### A worked search through crystals that contain hafnium for a given maximum zone-centre phonon frequency without LO shift

The task is to find which of 11 crystals that contain hafnium has a maximum zone-centre phonon frequency without LO shift of 659.20 cm⁻¹, within 30.00 cm⁻¹. For this, the maximum zone-centre phonon frequency without LO shift of one candidate after another is calculated with PET-OMat-S, using UPET 0.3.1. The mean atomic mass of each candidate is already known and is listed in the following table.

```
candidate  structure  mean atomic mass (u)
HfNb2CN2        Immm                 67.39
Hf3Nb3CN5       P3m1                 74.69
Hf2TaNbC4       C2/m                 84.86
HfV2WO8           P2                 49.35
HfCoWSi2       I-4m2                 95.49
HfSi4GeN8         Pm                 33.97
Hf2Si3N5      I4/mmm                 51.13
HfV7N8          P2/m                 40.45
HfVW2Si4        Pmm2                 88.68
LaHf3Bi5       P-62m                191.03
Hf2Au         I4/mmm                184.65
```

Among crystals that contain hafnium, a higher mean atomic mass has mostly been found together with a lower maximum zone-centre phonon frequency without LO shift in earlier results. The search is guided by this rule.

First, Hf2Si3N5 is calculated, and a value of 737.09 cm⁻¹ is found.

This result is too high, so a crystal with a higher mean atomic mass is chosen next: HfNb2CN2, whose mean atomic mass is 67.39 u. It gives 667.96 cm⁻¹.

This result lies within the tolerance, and the search among the crystals is stopped here after two runs.